The task is to find the pressure at which CeRu4P12 (Im-3) has a maximum zone-centre phonon frequency without LO shift of 454.84 cm⁻¹, within 1.00 cm⁻¹, using LDA calculations in the unnamed code. Here the choice is restricted: a run can be set up at 0, 2, 4, 6 and 8 GPa, but nowhere else.

Starting at 2 GPa, the calculation gives 443.42 cm⁻¹. The value is below the target. With a single point the direction is unclear, so the next run is at 6 GPa, giving 454.28 cm⁻¹. Close enough: the search is complete.